Which isotropic strain gives CuInS2 (chalcopyrite) the volume per atom I want

Goal: a volume per atom of 23.41 Å³ for CuInS2 (chalcopyrite), within 0.20 Å³, by adjusting the isotropic strain. Calculations: PBE, the unnamed code. Runs are possible at -5.41, 0, +0.93, +1.1 and +2.4 % and at no other settings.

Starting at 0 %, I get 21.84 Å³. The result so far is too low. Since a stretched lattice has more volume per atom, I moved to +1.1 %, which gives 22.57 Å³. A straight line through the last two runs reaches the target at about +2.37 %. The nearest setting available is +2.4 %, which gives 23.45 Å³. This meets the target of 23.41 Å³ within the tolerance, and I stopped after three runs.